For BaSr3O4 (Pm-3m), the strain normal to the plane is to be brought to -0.6 % within 0.1 % by choosing the biaxial strain in the (001) plane. Runs use HISS in the unnamed code. No setting other than -2, -1, +1 and +2 % can be run.

First run at -2 %: the result is 1.3 %. The value so far is too high. Since a crystal that is stretched in a plane usually gets thinner across it, the next setting is -1 %, on the side this points to. It gives 0.6 %. Drawing a straight line through the last two results puts the target near +0.7 %. At +1 %, the nearest available, the value is -0.6 %. The result is within the tolerance. The search is complete after three runs.